The target is a volume per atom of 24.57 Å³, with a tolerance of 0.60 Å³, and the candidates are 16 crystals of four elements. Their volume per atom is calculated one by one with MACE-MPA-0 in MACE 0.3.16.

The known values of the mean atomic mass for the candidates are collected in the following table.

```
candidate	mean atomic mass (u)
BaSrRu2O6 (P4/mmm)	52
PdPt3Bi3Sb5 (P1)	161
TiCoPt2Si4 (Pm)	76
Cd4SiGeO8 (I-4)	48
Ta2Nb3CN4 (P3m1)	71
TaNb3C2N2 (Pmm2)	64
Y2ScTaO7 (Cmmm)	47
Cd8TeSe3S4 (P3m1)	87
HfTaAl4C5 (R3m)	48
Al2InBN4 (Cm)	29
YNbNi2Sn2 (R3m)	89
InCuSeS (I2_12_12_1)	72
AlGaSbP (Pm)	62
Li8SiGeO8 (Amm2)	16
La2ScRuO6 (Fm-3m)	52
Hf8B3NO4 (R-3m)	96
```

Earlier results suggest a useful rule for crystals of four elements: where the mean atomic mass is higher, the volume per atom is mostly larger as well. The search followed this rule in choosing candidates.

1. The first calculation is made for TaNb3C2N2 and gives 11.07 Å³.
2. Since the result lies below the target, the next candidate should have a higher mean atomic mass. This is PdPt3Bi3Sb5, with 161 u, and its calculation gives 24.71 Å³.

Since this lies within the tolerance, the crystal in question is the one sought, and the search stops after two runs.